Among 14 crystals that contain oxygen, one with a minimum direct gap of 4.660 eV (tolerance 0.200 eV) is sought. Each candidate is calculated separately, PBE+D3 in GPAW. The calculations used structures previously relaxed with PBE+D3(BJ).

Each candidate's mean atomic mass is known in advance, as follows:

```
candidate,mean atomic mass (u)
In2BrClO2 (Pmm2),62.83
MgSnO2 (Cm),43.75
CuAuO4F2 (C2),45.31
H2O (I4_1/amd),6.00
SnPbO2 (P4/nmm),89.48
As2O3 (P2_1/c),39.57
ZnSnO2 (P4mm),54.02
AlHO2 (Cmc2_1),15.00
Li2TeO3 (C2/c),31.58
MgZnH4O4 (C2/m),15.77
MgH2O2 (P-3m1),11.66
PbO (Pbcm),111.60
ZnSnO2 (Cm),54.02
CdPb3O4 (P4mm),99.75
```

Among crystals that contain oxygen, a higher mean atomic mass has mostly gone with a smaller minimum direct gap in earlier results. The search uses this to pick candidates.

First candidate: In2BrClO2, minimum direct gap 2.228 eV.

Below target. Next is MgH2O2, with a lower mean atomic mass of 11.66 u: 4.584 eV.

The result is close enough to 4.660 eV, and the search ends with this crystal.